Using VASP 6.6.1 with PBE, we searched for the share of Ga replaced by B that brought the lattice parameter a of GaP (zinc blende) to 4.81 Å, within a tolerance of 0.05 Å. Only the settings 0, 25, 75 and 100 % were available for the calculations.

The first run, at 100 %, gave 4.55 Å.

Since the opening run at an outermost setting fell short of the target, the search continued on the one remaining side, with 75 %, which yielded 4.80 Å. With this value within the tolerance, the search ended.